## Sheets that contain hafnium: search by in-plane Young's modulus

Among 8 sheets that contain hafnium, one with an in-plane Young's modulus of 72 N/m (tolerance 1 N/m) is wanted. Candidates are calculated singly with PET-MAD-S 1.6 in UPET 0.3.1.

Previous calculations provide the mean nearest-neighbour distance of every candidate, as listed below.

| candidate | mean nearest-neighbour distance (Å) |
|---|---|
| HfSe2 | 2.670 |
| HfSeS | 2.588 |
| HfS3 | 2.328 |
| Hf3Se2S4 | 2.572 |
| Hf4BrN4Cl3 | 2.294 |
| HfTe2 | 2.888 |
| Hf3SeS5 | 2.556 |
| HfS2 | 2.546 |

Previous results for sheets that contain hafnium show mean nearest-neighbour distance and in-plane Young's modulus moving in opposite directions in most cases, with a larger mean nearest-neighbour distance usually paired with a lower in-plane Young's modulus. This guides the selection.

The search begins with Hf3SeS5, whose in-plane Young's modulus is 70 N/m.

The value falls short. HfS3, with a smaller mean nearest-neighbour distance of 2.328 Å, is tried next and gives 93 N/m.

A linear estimate from the last two results points to a mean nearest-neighbour distance near 2.536 Å. The closest remaining candidate is HfS2, at 2.546 Å, with a result of 71 N/m.

It is the crystal that was looked for, found after three runs.